The aim is to find which of 12 crystals that contain nickel has a density of states near the Fermi level of 0.81 states/eV per atom, within 0.03 states/eV per atom. The density of states near the Fermi level is calculated for one candidate at a time with vdW-DF2 in SIESTA 5.4.2. The crystal structures had been relaxed with PBEsol before these calculations. The candidates and their known mean atomic masses are listed in the table.

\begin{tabular}{lrr}
\hline
candidate & structure & mean atomic mass (u) \\
\hline
NiPd & R-3m & 82.56 \\
ZnFeCo2Ni4 & Pmm2 & 59.23 \\
YNi2Si2 & I4/mmm & 52.49 \\
FeCo2Ni4Ag & Pmm2 & 64.54 \\
FeCo2Ni4Au & Pmm2 & 75.68 \\
NiAg2GeO4 & Pmm2 & 51.38 \\
MnCoNiPt & Pmmm & 91.91 \\
MnFe2Ni5Pt2 & P4mm & 85.03 \\
MnFe3NiPt & Pm & 79.37 \\
FeCo2Ni4Cu & Pmm2 & 59.00 \\
Fe2CoNi & Pmmm & 57.33 \\
FeNiB2 & Amm2 & 34.04 \\
\hline
\end{tabular}

The next candidate was chosen using a trend from earlier results for crystals that contain nickel: a higher mean atomic mass mostly goes with a higher density of states near the Fermi level.

FeNiB2 is calculated first, with a result of 0.37 states/eV per atom. The value lies below the target. The next candidate, YNi2Si2, has a higher mean atomic mass of 52.49 u and gives 0.59 states/eV per atom. From a straight line through the last two results, the target should lie at a mean atomic mass of about 70.94 u. FeCo2Ni4Au, at 75.68 u, is the nearest of those left and gives 0.95 states/eV per atom. The last two results give a linear estimate of about 66.66 u for the mean atomic mass. Among the candidates left, FeCo2Ni4Ag is closest with 64.54 u, and its result is 0.88 states/eV per atom. This is too high, so a crystal with a lower mean atomic mass is next: ZnFeCo2Ni4, whose mean atomic mass is 59.23 u. It gives 0.81 states/eV per atom. This crystal is therefore the one the search was looking for.